**GaAsP2Se6 (P2_1): biaxial strain in the (100) plane required for a given band gap**

For GaAsP2Se6 (P2_1), the band gap is to be brought to 0.402 eV, within 0.009 eV, by choice of biaxial strain in the (100) plane. Each run is a calculation with PBEsol in Quantum ESPRESSO 7.5. Admissible settings: -2, -1, 0, +1 and +2 %. No intermediate values can be computed.

The search begins at 0 %, where the value is 0.424 eV. The value is too high, and the direction is not yet known. A second run at -2 % gives 0.338 eV.

The target is enclosed by the runs at -2 % and 0 %. At -1 %, between them, the value is 0.379 eV. Result: no setting is within the tolerance. The target 0.402 eV is bracketed by the neighbours -1 % and 0 %, but both miss it. Closest: 0 %, with 0.424 eV. Linear estimate for the target: about -0.5 %.